To find the biaxial strain in the (100) plane that gives NiPdSiGe (Pmn2_1) a volume per atom of 14.425 Å³ (within 0.004 Å³), we ran a series of PBE calculations in the unnamed plane-wave code. For this question, the choice is limited to -1, -0.5, 0, +0.5 and +1 %, since those are the only settings at which runs are possible.

We start at 0 %. This gives 14.452 Å³. At this point the result is too high. It is known that stretching a crystal usually gives it more volume. Following that, the next run uses -1 %, and the value there is 14.413 Å³. From a linear estimate through the last two points, the target should be reached at roughly -0.69 %. Running at the nearest setting, -0.5 %, gives 14.425 Å³. That result is close enough to the target, and the search ends.